## Finding the biaxial strain in the (001) plane that gives Ni2Pd4Ge3 (Amm2) a chosen density

We want to find the biaxial strain in the (001) plane at which Ni2Pd4Ge3 (Amm2) has a density of 9.75 g/cm³, within 0.01 g/cm³. To find it, we use calculations with MACE-MPA-0, carried out in MACE. Calculations are available only at the following settings: -2, -1, 0, +1 and +2 %.

Our starting point is -2 %, which gives 9.80 g/cm³.

The value so far is too high. Since stretching a crystal usually lowers its density, the next setting should lie on the side this indicates, so we try 0 %. It gives 9.71 g/cm³.

Taking the last two runs and joining them with a straight line, we expect the target at roughly -0.9 %. The closest available setting, -1 %, gives 9.76 g/cm³.

The search therefore ends after three runs, since the result is within the tolerance.